Which biaxial strain in the (001) plane brings the minimum direct gap of AlIn3N4 (Pc) to 0.708 eV, within 0.010 eV, can be answered with r2SCAN calculations in VASP 6.6.1, and that is what was done here. Runs are only possible at -1, 0, +1 and +2 %, so the answer has to come from one of those settings.

A first calculation at 0 % comes out at 0.820 eV. That is too high, and since a single run does not show which way to go, a second run was made at +1 %, giving 0.707 eV. That is within the tolerance of the target, so the search stops here. Interpolated from the runs, exactly 0.708 eV corresponds to around +0.99 %.